Search among zinc vacancies for a target defect formation energy

This entry searches 9 zinc vacancies for one with a defect formation energy of 4.16 eV, within 0.10 eV. Candidates are calculated one by one with MACE-MPA-0 in MACE. Outward shift of the neighbours for each candidate, from earlier calculations:

\begin{tabular}{lrrr}
\hline
candidate & crystal structure & defect & mean outward shift of neighbours (Å) \\
\hline
MgZn3O4 & I-42m & Zn vacancy (site 2 of 2), cell of 31 atoms & 0.17 \\
Zn2HgS3 & P6\_3mc & Zn vacancy (site 1 of 2), cell of 35 atoms & 0.02 \\
Zr4ZnGeC2 & P-6m2 & Zn vacancy, cell of 31 atoms & 0.00 \\
HfZn2 & cubic Laves & Zn vacancy, cell of 23 atoms & -0.10 \\
Mg2ZnCdTe4 & P3m1 & Zn vacancy, cell of 31 atoms & -0.11 \\
MgZnO2 & P3m1 & Zn vacancy, cell of 35 atoms & 0.22 \\
Zn5CdO6 & R3 & Zn vacancy (site 3 of 3), cell of 23 atoms & 0.25 \\
Zn3Ga2Se6 & R3 & Zn vacancy, cell of 43 atoms & -0.36 \\
ZnTe & I-4m2 & Zn vacancy, −1.2\% biaxial strain in the (001) plane, cell of 31 atoms & -0.15 \\
\hline
\end{tabular}

Among zinc vacancies, those with a larger outward shift of the neighbours mostly have a higher defect formation energy. The search uses this. The search starts with the Zn vacancy in Zr4ZnGeC2. The result is 1.51 eV. This is too low. The next candidate is the Zn vacancy in Zn5CdO6, whose outward shift of the neighbours is larger, at 0.25 Å. It gives 4.84 eV. By a straight line through the two latest results, the target lies near an outward shift of the neighbours of 0.20 Å. The Zn vacancy in MgZnO2 is closest among the rest, at 0.22 Å, and gives 4.13 eV. That matches 4.16 eV. Search done after three runs.